The question here is which of 12 crystals that contain titanium has a formation energy of -0.5281 eV/atom, within 0.1000 eV/atom. The formation energy is calculated with PBEsol in GPAW 26.7.0, one candidate at a time.

The table below lists the mean nearest-neighbour distance of each candidate, taken from earlier calculations.

```
candidate           mean nearest-neighbour distance (Å)
TiAu4 (I4/m)                                     2.8034
TiGe (Pnma)                                      2.5540
CaTiO3 (I4/mcm)                                  2.0383
CsTiTlF6 (P3m1)                                  2.1124
Ti2TaAl2W3 (C2)                                  2.5563
Ti5Ni3 (P4/mmm)                                  2.5786
TiRuPb2O6 (P4/mmm)                               2.1089
TiSiGe (P2/c)                                    2.5657
Ti2Al3RhRu4 (P4mm)                               2.5892
Zr2TiC3 (I4/mmm)                                 2.2156
BaSrTi2O6 (Pmm2)                                 2.0833
ZrTiC2 (I4_1/amd)                                2.2045
```

We rely on a trend seen in earlier results for crystals that contain titanium. Those with a larger mean nearest-neighbour distance mostly have a higher formation energy. For the first candidate, CsTiTlF6, the formation energy comes out as -2.9936 eV/atom. The value lies below the target. The next candidate, Ti5Ni3, has a larger mean nearest-neighbour distance of 2.5786 Å and yields -0.3149 eV/atom. A straight line through the two latest results meets the target at a mean nearest-neighbour distance of about 2.5415 Å, so the next candidate is TiGe, at 2.5540 Å. It yields -0.6755 eV/atom. Too low. Moving to a larger mean nearest-neighbour distance, the search takes TiSiGe, at 2.5657 Å, which returns -0.5809 eV/atom. This crystal meets the target of -0.5281 eV/atom, and the search stops after four runs.